Finding a given defect formation energy among point defects in crystals that contain scandium

Search among 12 point defects in crystals that contain scandium for a defect formation energy of 2.485 eV (tolerance 0.500 eV). Each candidate run separately, PBEsol in the unnamed code.

Known values of outward shift of the neighbours from previous calculations, per candidate:

```
candidate     crystal structure                                               defect  mean outward shift of neighbours (Å)
KMgScN2                   P-4m2                         Mg vacancy, cell of 39 atoms                                 0.151
Sc3TiN4                   Pm-3m                         Ti vacancy, cell of 31 atoms                                 0.212
ScZrTaO6                 P4_2nm                  Sc-on-Zr antisite, cell of 36 atoms                                 0.012
YScGaN3                    P3m1                   Y-on-Ga antisite, cell of 24 atoms                                 0.087
ScInCdO4                    R3m                         Cd vacancy, cell of 48 atoms                                 0.095
ScRh                  CsCl type                  Rh-on-Sc antisite, cell of 32 atoms                                 0.048
Sc2Zn2GaInO8                 Cm           Sc vacancy (site 1 of 2), cell of 27 atoms                                 0.159
ScGaCu2O4                 P-3m1                  Ga-on-Sc antisite, cell of 32 atoms                                -0.071
Y2ScGaN4                    R3m            Y vacancy (site 1 of 2), cell of 31 atoms                                 0.146
Sc3AuRu2                 P4/mmm                  Au-on-Ru antisite, cell of 24 atoms                                 0.058
ScAlO3                      R3c                         Al vacancy, cell of 39 atoms                                 0.165
ScFeO3                      R32  O vacancy (next to 2 Fe and 2 Sc), cell of 39 atoms                                 0.075
```

The choice of candidates relies on earlier results for point defects in crystals that contain scandium, in which a larger outward shift of the neighbours has mostly come with a higher defect formation energy.

Began with the Ti vacancy in Sc3TiN4, which gives 4.974 eV. Too high, so the search moves to a smaller outward shift of the neighbours. The Al vacancy in ScAlO3, with 0.165 Å, gives 12.347 eV. The Al vacancy in ScAlO3 moved the result away from the target, against the rule of thumb. Outward shift of the neighbours does not decide alone. Search continues. Since the result was above the target, I moved to the Sc-on-Zr antisite in ScZrTaO6, with a smaller outward shift of the neighbours of 0.012 Å, and got 2.198 eV. Accepted as the crystal looked for. Total: three runs.